Searching crystals that contain cadmium for a wanted Debye temperature

The question is which of 11 crystals that contain cadmium has a Debye temperature of 231.7 K, within 5.0 K. The Debye temperature is calculated with Stillinger-Weber in LAMMPS 22 Jul 2025, one candidate at a time. The volume per atom for each candidate, from earlier calculations:

```
candidate	volume per atom (Å³)
Cd6SeS5 (Cm)	25.293
Cd4Hg2SeS5 (P3m1)	25.389
Cd3Hg2SeS4 (I-4m2)	25.532
ZnCdHg2SeS3 (Pmm2)	24.271
Cd4HgS5 (R3m)	24.894
Zn3CdTeSe2S (Pmm2)	24.729
Cd5Se2S3 (I-4m2)	25.949
Zn2Cd4TeS5 (P3m1)	24.514
Cd6Te3SeS2 (P31m)	29.659
Cd6Te5S (P-4m2)	32.334
Cd3Hg3Te3SeS2 (Cm)	29.708
```

For crystals that contain cadmium, earlier results show a lower Debye temperature mostly in those with a larger volume per atom. The search follows this.

The search begins with Cd5Se2S3, whose Debye temperature is 296.4 K.

The result is above the target, so I took Cd3Hg3Te3SeS2, with a larger volume per atom of 29.708 Å³. It gives 186.3 K.

Too low. I moved to a smaller volume per atom with Cd6Te3SeS2 (29.659 Å³), which gives 228.9 K.

This crystal is the one being sought, so the search ends after three runs.